**The density across crystals that contain germanium: finding a match**

In this exercise we look among 12 crystals that contain germanium for one with a density of 3.985 g/cm³, within 0.090 g/cm³. The density is calculated for one candidate at a time with LDA in CP2K 2026.2. To guide the choice, the table below lists the mean atomic mass of each candidate, which is already known.

\begin{tabular}{lr}
\hline
candidate & mean atomic mass (u) \\
\hline
Cu2GeS3 (Imm2) & 49 \\
GeSeS (P1) & 61 \\
Sc2GeSb2Te7 (P3m1) & 108 \\
Si4GeC (Imm2) & 33 \\
TiVSiGe (Pm) & 50 \\
Si4Ge3C (Amm2) & 43 \\
GeSn2TeSe3 (Cm) & 96 \\
Si4GeSn2C (Cm) & 54 \\
TiGeO4 (Cmmm) & 31 \\
Cd2SiGeAs4 (I-4) & 78 \\
Si4Ge11Sn (Pm) & 64 \\
CoGe (C2/m) & 66 \\
\hline
\end{tabular}

For crystals that contain germanium, earlier results suggest that a higher mean atomic mass mostly goes with a higher density. This trend helps us decide which candidate to try next. As a first candidate we take Si4GeSn2C, which gives 4.514 g/cm³. The result lies above the target. Following the rule of thumb, we pick a crystal whose mean atomic mass is lower, namely Si4Ge3C (43 u), and obtain 4.044 g/cm³. The search among the crystals is complete, since this one meets the target of 3.985 g/cm³.